Aim: find the thickness of a film with (11-20) faces at which AlGa3Sb2As2 (P3m1) has an ionisation energy of 4.82 eV, within 0.02 eV, using PBE in VASP. Settings are limited to 4.2, 6.3, 8.4 and 10.5 Å.

First run at 4.2 Å: 5.29 eV. Because the first run already sits at the end of the available range and its result is too high, the search continues on the one remaining side with 8.4 Å, which yields 4.97 eV. The last step moved toward the target but fell short, so the next run is at 10.5 Å, further on. It gives 4.83 eV. The target, 4.82 eV, is reached within tolerance, so the search ends here after three runs.